## Search for a target density among crystals of space group R32

Among 13 crystals of space group R32, one with a density of 4.0 g/cm³ within 0.3 g/cm³ is sought. Each candidate is calculated separately using MACE-MPA-0 in MACE. For all candidates the mean atomic mass is known in advance. The values are:

```
candidate  mean atomic mass (u)
Ta3Nb3Si2                 109.7
Sc2AlBiO6                  42.2
PtRu2                     132.4
CaTiAl2O6                  23.8
SrNbAl2O6                  33.0
BaTiAl2O6                  33.5
Nb3V3Si2                   61.0
Mo3P2C                     60.3
SrY2TiO6                   40.9
LaLuIn2O6                  64.0
LaLuAl2O6                  46.4
CsLiNb2O6                  42.2
LaLuGa2O6                  54.9
```

Earlier results for crystals of space group R32 show that those with a higher mean atomic mass mostly have a higher density. This was used to guide the choice.

1. Starting with PtRu2, the calculated density is 15.4 g/cm³.
2. Too high a value calls for a lower mean atomic mass. The next candidate, CaTiAl2O6 with 23.8 u, gives 4.0 g/cm³.

This is the crystal being searched for, and the search ends after two runs.